**A crystal with a set minimum direct gap, sought among crystals that contain silicon**

Among 12 crystals that contain silicon, one with a minimum direct gap of 5.8 eV, within 0.2 eV, is to be found. Candidates are calculated one at a time with PBEsol in Quantum ESPRESSO.

The candidates and their mean nearest-neighbour distance, taken from earlier calculations:

```json
[
  {"candidate": "HfSi3Ge2N8", "structure": "Cm", "mean nearest-neighbour distance (Å)": 1.8697},
  {"candidate": "Ti2SiPbO6", "structure": "P4/mmm", "mean nearest-neighbour distance (Å)": 2.0923},
  {"candidate": "MgSiAs2", "structure": "I-42d", "mean nearest-neighbour distance (Å)": 2.4251},
  {"candidate": "Ca2Si", "structure": "Pnma", "mean nearest-neighbour distance (Å)": 2.9972},
  {"candidate": "Si3Ge3N8", "structure": "Cc", "mean nearest-neighbour distance (Å)": 1.7689},
  {"candidate": "Si3GeO8", "structure": "Pmmm", "mean nearest-neighbour distance (Å)": 1.7859},
  {"candidate": "SiO2", "structure": "C2", "mean nearest-neighbour distance (Å)": 1.6212},
  {"candidate": "SiSe2", "structure": "Cc", "mean nearest-neighbour distance (Å)": 2.2902},
  {"candidate": "Ru2Si3", "structure": "P-4c2", "mean nearest-neighbour distance (Å)": 2.3190},
  {"candidate": "Ti3Si3N8", "structure": "R3", "mean nearest-neighbour distance (Å)": 1.7828},
  {"candidate": "Y2Si2O7", "structure": "P2_1/c", "mean nearest-neighbour distance (Å)": 1.7450},
  {"candidate": "MgCu2SiSe3S", "structure": "Cm", "mean nearest-neighbour distance (Å)": 2.2730}
]
```

Previous results for crystals that contain silicon indicate that a larger mean nearest-neighbour distance mostly comes with a smaller minimum direct gap. Candidates were chosen with this in mind.

1. A first calculation, for MgCu2SiSe3S, gives 1.0 eV.
2. Below target, so the next candidate has a smaller mean nearest-neighbour distance: SiO2 at 1.6212 Å, giving 5.8 eV.

This crystal matches the target, so the search is stopped. Total: two runs.